### Screening crystals that contain selenium for a target mean nearest-neighbour distance

Among 11 crystals that contain selenium, we seek one whose mean nearest-neighbour distance equals 2.37 Å within 0.02 Å, evaluating the candidates one after another with PBEsol in VASP 6.6.1.

For each candidate, the mean atomic mass is already available, as shown in the following table.

| candidate | structure | mean atomic mass (u) |
|---|---|---|
| Zn3Hg2Se3S2 | R3m | 90 |
| HgPb3Se4 | Pm | 142 |
| MgZn2SeS2 | I-4m2 | 50 |
| TaCrSe4 | Cmmm | 91 |
| Hg5Se2S3 | R-3m | 126 |
| ZnBe3Se2S2 | R3m | 39 |
| Cr2TeSe | Amm2 | 78 |
| TiNbSe4 | R-3m | 76 |
| GaHgSbSe | R3m | 118 |
| Rh2SbSe8 | P-1 | 87 |
| Zn8Te4Se3S | I-4m2 | 81 |

Since earlier results for crystals that contain selenium show a higher mean atomic mass mostly accompanying a larger mean nearest-neighbour distance, the search among them relied on this tendency. Starting with ZnBe3Se2S2, the calculated mean nearest-neighbour distance is 2.16 Å. This is too low, so a crystal with a higher mean atomic mass comes next: TiNbSe4, whose mean atomic mass is 76 u. It gives 2.58 Å. A linear estimate from the last two results places the target near a mean atomic mass of 58 u, so we take MgZn2SeS2, the closest remaining candidate at 50 u, which yields 2.37 Å. This crystal therefore meets the target of 2.37 Å, which completes the search after three runs.